## Dependence of the volume per atom of ZnS (zinc blende) on biaxial strain in the (111) plane, with a search for a set value

Calculations with LDA in SIESTA 5.4.2 serve to establish the biaxial strain in the (111) plane at which ZnS (zinc blende) attains a volume per atom of 18.77 Å³, within 0.02 Å³. The available runs are restricted to the settings -1, -0.5, 0, +0.5 and +1 %.

The first run, at 0 %, gives 18.54 Å³.

It is known that stretching a crystal usually gives it more volume. With the present value too low, the appropriate next setting is +0.5 %, and it gives 18.64 Å³.

A straight line through the last two runs reaches the target at about +1.15 %. The nearest available setting is +1 %, which gives 18.76 Å³.

This meets the target within the tolerance, and the search is concluded.